### Selection of a crystal with a target formation energy from crystals that contain molybdenum

Calculations with LDA in SIESTA were performed for one candidate at a time, in order to identify among 10 crystals that contain molybdenum one whose formation energy is -0.74 eV/atom, within 0.06 eV/atom. The following table gives the mean nearest-neighbour distance of the candidates, taken from earlier calculations.

| candidate | structure | mean nearest-neighbour distance (Å) |
|---|---|---|
| Ni6MoSn | P2_1/m | 2.4622 |
| Ta2NbMoC4 | Cmm2 | 2.2073 |
| Ta2WMoSe8 | Pmm2 | 2.5472 |
| WMo3Te8 | Imm2 | 2.7179 |
| W2Mo | Fmmm | 2.7101 |
| Pd2Mo | Immm | 2.6874 |
| NbWMo2O8 | P1 | 2.0083 |
| CoPtMo2Si2 | R-3m | 2.4060 |
| HfMoN2 | P-6m2 | 2.1791 |
| ReW2MoS8 | Pm | 2.3900 |

For crystals that contain molybdenum, earlier results indicate that the formation energy is mostly higher where the mean nearest-neighbour distance is larger. This was taken into account when the candidates were chosen. The first candidate is W2Mo, whose formation energy was calculated as 0.00 eV/atom. The target having been exceeded, Ta2WMoSe8 was chosen for its smaller mean nearest-neighbour distance of 2.5472 Å. Its calculation gave -0.72 eV/atom. The search was accordingly concluded, this crystal being the one that was looked for.